For NbWO4 (Cmmm), the question is which strain along [100] under uniaxial stress yields a uniaxial stress of 9.3 GPa, within 0.9 GPa. The answer is sought through PBEsol calculations performed with VASP 6.6.1. Only the settings -1.5, -0.75, +0.75 and +1.5 % are accessible to the calculations.

The search begins at +0.75 %, which gives 4.6 GPa.

At this stage the result is too low. It is known that more stretching needs more tensile stress. The search therefore moves to +1.5 %, where the value is 9.0 GPa. This lies within the tolerance, and the search ends here.